The question for Zr3HfO8 (Pmm2) is at which biaxial strain in the (010) plane its density reaches 6.82 g/cm³, within 0.01 g/cm³. We answer it with PET-OMat-S calculations in UPET. The available settings are 0, +1, +2 and +3 %, and any answer must come from this list.

The first run, at +3 %, gives 6.74 g/cm³. Our current value was too low. Physics helps here: stretching a crystal usually lowers its density. That fixes the side of the next setting, +1 %, and the run there gave 6.91 g/cm³. Taking a straight line through the last two runs, we expect the target near +2.1 %. The run at +2 %, the nearest setting available, gives 6.82 g/cm³. This result is inside the tolerance, so the search is complete.